**Adjusting the strain along [100] under uniaxial stress until Nb2VN3 (Cm) has the required density**

The question is which strain along [100] under uniaxial stress gives Nb2VN3 (Cm) a density of 7.665 g/cm³, to within 0.008 g/cm³. I answered it with r2SCAN calculations in VASP 6.6.1. Runs are only available at -1.2, 0, +1.2 and +2.4 %.

Starting at 0 %: 7.719 g/cm³. The value is too high, and since stretching a crystal usually lowers its density, the next run uses +2.4 %. It gives 7.616 g/cm³. A straight line through the last two runs reaches the target at about +1.3 %. The nearest available setting is +1.2 %, which gives 7.668 g/cm³. This is within the tolerance, and the search is done.